At which share of S replaced by Se does the lattice parameter a of ScS (rock salt) reach 5.2073 Å, within 0.0020 Å? Calculations with r2SCAN in the unnamed plane-wave code answer this. Settings other than 0, 3.7, 6.25 and 12.5 % are not available.

First run: 12.5 %, with 5.2458 Å. The first run used an extreme setting and gave a value that is too high, which leaves settings on one side only. The next is 3.7 %, giving 5.2174 Å. A straight line through the last two runs reaches the target at about 0.6 %. The nearest available setting, 0 %, gives 5.2084 Å. The target of 5.2073 Å is met at 0 % with 5.2084 Å, after three runs.

Below, the same runs appear in the order in which they were carried out.

| share replaced (%) | a (Å) |
|---|---|
| 12.5 | 5.2458 |
| 3.7 | 5.2174 |
| 0 | 5.2084 |